### Reaching a set density in NbReTe2S2 (Pmn2_1) by adjusting the biaxial strain in the (001) plane

At which biaxial strain in the (001) plane does the density of NbReTe2S2 (Pmn2_1) come to 7.56 g/cm³, within 0.01 g/cm³? Calculations with r2SCAN+D3(BJ) in VASP 6.6.1 answer this. The data set covers -1.2, 0, +1.2 and +2.4 % and no intermediate settings.

First, at 0 %: 7.45 g/cm³.

The value so far is too low. Since stretching a crystal usually lowers its density, the next run uses -1.2 %, which gives 7.55 g/cm³. With the target of 7.56 g/cm³ met within the tolerance, the search ends.